## On the pressure needed for a given minimum direct gap in Li2Te (antifluorite)

Calculations with r2SCAN in GPAW are used to find at which pressure the minimum direct gap of Li2Te (antifluorite) comes to 4.069 eV, within 0.010 eV. Runs could be performed at 0, 0.5, 1 and 2 GPa and at no other settings.

A first calculation at 0 GPa gives 3.784 eV. With the first run placed at the extreme end of the range and its result too low, the search could only move in one direction. 0.5 GPa was therefore tried next, giving 3.859 eV. On a straight line through the two latest results, the target falls at about 1.90 GPa, and the run at 2 GPa, the nearest available setting, gives 4.064 eV. That result is within the tolerance, and no further runs were needed.

In the table that follows, the runs discussed above are given in chronological order.

| pressure (GPa) | minimum direct gap (eV) |
|---|---|
| 0 | 3.784 |
| 0.5 | 3.859 |
| 2 | 4.064 |